## Screening of crystals of space group P3m1 for a target density

We sought, among 14 crystals of space group P3m1, a crystal with a density of 5.717 g/cm³, within 0.200 g/cm³. The density was calculated for one candidate at a time with PBE in VASP 6.6.1. Known values of mean atomic mass for the candidates are collected in the table below.

\begin{tabular}{lr}
\hline
candidate & mean atomic mass (u) \\
\hline
SiSbSe & 76 \\
BiAs & 142 \\
Al3InN4 & 31 \\
Mg3Zn2O3 & 31 \\
NaB4 & 13 \\
ZrHfSe3 & 101 \\
Cd3SO2 & 67 \\
SiGe5C6 & 39 \\
BaH2 & 46 \\
CrAl2N3 & 25 \\
CrSiS & 37 \\
AlB3P4 & 23 \\
Pd3PtB2 & 89 \\
Mg2CdSe3 & 66 \\
\hline
\end{tabular}

Among crystals of space group P3m1, a higher mean atomic mass has in earlier results mostly gone with a higher density. The selection of candidates was guided accordingly. The first calculation, for NaB4, yields a density of 2.017 g/cm³. As the result falls short of the target, we turned to Cd3SO2, whose mean atomic mass is higher (67 u). The calculated value is 5.620 g/cm³. Its value matches the target of 5.717 g/cm³ within the tolerance, so this is the crystal being looked for.